At which strain along [001] under uniaxial stress does the uniaxial stress of HfTi3O8 (C2/m) reach 1.224 GPa, within 0.200 GPa? We answer this with PET-OMat-S+D3(BJ) calculations in UPET 0.3.1. Runs can be performed at -1.5, -0.75, +0.75 and +1.5 %, but not at any intermediate setting.

At +1.5 %, the first result is 2.372 GPa. The result so far is too high. Since more stretching needs more tensile stress, we move to -0.75 %, which gives -0.972 GPa.

By a linear estimate the target lies near +0.73 %. The nearest setting we can use is +0.75 %, which gives 1.089 GPa. This is within the tolerance, so the search ends here after three runs.